Which of 15 crystals that contain ruthenium has an elastic constant C12 of 227.25 GPa, within 7.00 GPa? To find out, I calculated the elastic constant C12 with SevenNet-l3i5 in SevenNet 0.13.0 for one candidate after another.

From earlier calculations I already have the formation energy of every candidate. They are listed here:

```
candidate      structure  formation energy (eV/atom)
CoCu2Ru          Heusler                      0.3480
Ni7Ru              Im-3m                      0.1253
NiRu5              P-3m1                      0.0783
FeRu2Bi          Heusler                      0.3372
AlCuPtRu2           I4mm                     -0.2938
CoRuSi2Sb2           R3m                     -0.2933
Al4Co2RhRu        I4/mmm                     -0.7717
Ba2ZrRuO6          Fm-3m                     -2.4977
MnCoRu2Ge2          P3m1                     -0.2020
Ru4SiPb            P-6m2                      0.2858
CoRu3Si8           Pm-3m                     -0.3655
Ni6IrRuSi6Ge2         R3                     -0.4437
NbCo2Ru           P4/mmm                     -0.1470
ScRu           CsCl type                     -0.5343
RuW7               Im-3m                      0.0316
```

For crystals that contain ruthenium, the earlier data suggest a pattern: the formation energy and the elastic constant C12 mostly rise together. So when I needed a higher elastic constant C12, I looked at candidates with a higher formation energy.

The search began with Al4Co2RhRu, which gave an elastic constant C12 of 133.45 GPa. That is too low, so I moved to a crystal with a higher formation energy: Ni7Ru, at 0.1253 eV/atom. It gave 233.30 GPa. With this result within the tolerance, the search is over after two runs, and this is the crystal I was after.